Here we search for the pressure that gives Na2La2SbCl5 (I4/mmm) a lattice parameter c of 17.15 Å, within 0.02 Å. Each run is a calculation with vdW-DF-C09 in SIESTA 5.4.2. We can only run the calculations at the following settings: 0, 0.5, 1 and 2 GPa. Values in between are not available.

The calculation at 0 GPa comes first and gives 17.63 Å. Our result is too high, so we need to move the setting. We know that pressure usually shortens the lattice parameters. That points us to 0.5 GPa, which gives 17.47 Å. Good direction, but not enough. We try 1 GPa, further on, which gives 17.36 Å. The linear estimate from the last two runs is about 1.95 GPa. The closest setting we can use is 2 GPa, which gives 17.16 Å. Good, that lies within the tolerance of the target value. The search ends here.

Here are all the runs from this walkthrough, shown in the order we ran them.

| pressure (GPa) | c (Å) |
|---|---|
| 0 | 17.63 |
| 0.5 | 17.47 |
| 1 | 17.36 |
| 2 | 17.16 |